# Search of crystals that contain tin for a wanted effective electron mass

It was to be found which of 11 crystals that contain tin reaches an effective electron mass of 0.18 mₑ, within 0.02 mₑ. For this, the candidates were calculated one at a time with PBEsol, using VASP.

From earlier calculations, the following values of band gap are available for the candidates:

```
candidate       structure  band gap (eV)
TiSiGeSnO8           Imm2            1.8
SnO2             P6_3/mmc            1.6
Li2SiSnCO7         P2_1/m            3.3
SrCa3Hf2Sn2O12        P-4            4.2
SnCO4                P2_1            1.7
BaSrSnO4           Cmc2_1            2.8
Na2CdSnSe3S            Cm            0.8
HfGe2SnO8            P2/m            1.4
GeSn3O8              C2/m            0.9
ZrSn2Pb3O9           Cmmm            2.6
HfSnO3               P4mm            1.3
```

Earlier results for crystals that contain tin show that those with a larger band gap mostly have a larger effective electron mass, and this was used to guide the choice of candidates.

The first calculation was done for SrCa3Hf2Sn2O12 and gave an effective electron mass of 0.39 mₑ. To bring the result down, Li2SiSnCO7 was taken next, as its band gap of 3.3 eV is smaller. It gave 0.61 mₑ. The rule of thumb did not hold for Li2SiSnCO7: its result lies further from the target. So more than the band gap counts, and further candidates were calculated. To bring the result down, TiSiGeSnO8 was taken next, as its band gap of 1.8 eV is smaller. It gave 1.41 mₑ. Against the rule of thumb, TiSiGeSnO8 took the result further from the target. Evidently the band gap is not the only thing that matters, and the search went on. To bring the result down, Na2CdSnSe3S was taken next, as its band gap of 0.8 eV is smaller. It gave 0.18 mₑ. The tolerance is met, so this is the crystal that was being looked for.